**Selecting among films with (110) faces by ionisation energy**

This section identifies which of 11 films with (110) faces reaches an ionisation energy of 5.685 eV to within 0.200 eV. Each candidate is calculated in turn with HSE06 in VASP. All structures used here were relaxed beforehand with LDA.

The following table lists the band gap of the candidates, taken from earlier calculations.

```
candidate	crystal structure	film	band gap (eV)
Zn2Ge2As3P(110)	–	8 Å, P at the surface	1.03
In3Sb2As(110)	–	14 Å, As at the surface	1.08
CdTe(110)	zinc blende	4.5 Å	2.80
ScInN2(110)	P4/mmm	9.0 Å	1.09
Ga2S3(110)	Imm2	13.7 Å	3.50
ScAlN2(110)	P4/mmm	8.5 Å	2.55
InAlN2(110)	I-42d	4.9 Å	1.87
Cs2NaScF6(110)	Fm-3m	12.1 Å	7.79
AlSb(110)	zinc blende	15.2 Å	1.14
AlP(110)	zinc blende	7.7 Å	2.09
TiO2(110)	I4_1/amd	5.3 Å	4.46
```

Earlier results for films with (110) faces show that those with a larger band gap mostly have a higher ionisation energy. This guides the choice of candidates.

1. For Ga2S3(110), the first candidate, the ionisation energy comes out as 7.107 eV.
2. Being above the target, the result calls for a smaller band gap. The next candidate, AlP(110) at 2.09 eV, gives 6.269 eV.
3. A straight line through the last two results puts the target at a band gap of about 1.11 eV. Of the remaining candidates, ScInN2(110) comes nearest (1.09 eV), and it gives 4.204 eV.
4. Drawing a straight line through the last two points gives a band gap of about 1.81 eV for the target. InAlN2(110), with 1.87 eV, is the nearest of those left and gives 5.727 eV.

It is the crystal that was looked for, and the search ends here.